Picking one of the crystals that contain sulfur by its minimum direct gap

We want to find, among 11 crystals that contain sulfur, one whose minimum direct gap is 3.69 eV to within 0.10 eV. Each candidate is calculated in turn with r2SCAN+D3(BJ) in VASP 6.6.1. Below is the mean nearest-neighbour distance of every candidate as obtained in earlier calculations.

| candidate | structure | mean nearest-neighbour distance (Å) |
|---|---|---|
| ZrSn3S8 | P2/m | 2.560 |
| W4Se3S5 | Pm | 2.434 |
| H4CSN2 | Pnma | 1.142 |
| W2SeS3 | P2/m | 2.423 |
| TiSn2Se3S3 | R3 | 2.527 |
| PtSnSe2S2 | P3m1 | 2.530 |
| PbS2 | P6_3mc | 2.684 |
| CdSe4S | Pmn2_1 | 2.349 |
| TiSn2Se2S4 | P3m1 | 2.552 |
| Zn2SO4 | P2/c | 1.648 |
| VS4 | C2/c | 2.087 |

Since earlier results for crystals that contain sulfur show that those with a larger mean nearest-neighbour distance mostly have a smaller minimum direct gap, we let the mean nearest-neighbour distance guide which candidate comes next.

For PbS2, the first candidate, the calculation yields 0.58 eV.

Below target. A candidate with a smaller mean nearest-neighbour distance is taken: H4CSN2, mean nearest-neighbour distance = 1.142 Å, giving 3.71 eV.

This crystal meets the tolerance, and the search closes after two runs.